The band gap of WMoSe4 (single layer) depends on the share of Se replaced by S, and r2SCAN runs in GPAW are used to find where it reaches 1.56 eV, within 0.01 eV. Only the settings 0, 25, 50, 75 and 100 % are supported for runs.

The initial run is made at 25 % and gives 1.64 eV.

Too high, but a single run cannot show which way to move. The second run, at 0 %, yields 1.56 eV.

This is within the tolerance of the target, and the search ends after two runs.